# Selection of a crystal with a chosen minimum optical phonon frequency from crystals that contain aluminium

This search runs through 10 crystals that contain aluminium to find a minimum optical phonon frequency of 294.2 cm⁻¹, allowing 4.0 cm⁻¹. Calculations with optPBE-vdW in VASP are done for one crystal at a time. Earlier calculations provide the following bulk modulus for the candidates.

| candidate | structure | bulk modulus (GPa) |
|---|---|---|
| NaZn2AlTe4 | I-42m | 34 |
| NbAlO4 | P2_12_12 | 201 |
| ZnAlSeN | R3m | 99 |
| AlAuTe2 | I-42d | 48 |
| Zn2AlAuTe4 | I-42m | 44 |
| ZnAlPSe | R3m | 68 |
| ZnAlSbSe | R3m | 48 |
| NaAlTe2 | I-42d | 23 |
| Mn2Al | I4/mmm | 203 |
| Zn2AlAgTe4 | I-42m | 42 |

The choice is guided by earlier results for crystals that contain aluminium. In these, a higher bulk modulus mostly accompanies a higher minimum optical phonon frequency.

The search starts with Zn2AlAuTe4, which gives 27.1 cm⁻¹.

A value below the target calls for a higher bulk modulus. The choice is Mn2Al, whose bulk modulus is 203 GPa, and its result is 294.9 cm⁻¹.

The target was 294.2 cm⁻¹. This crystal meets it within the tolerance, so the search stops here.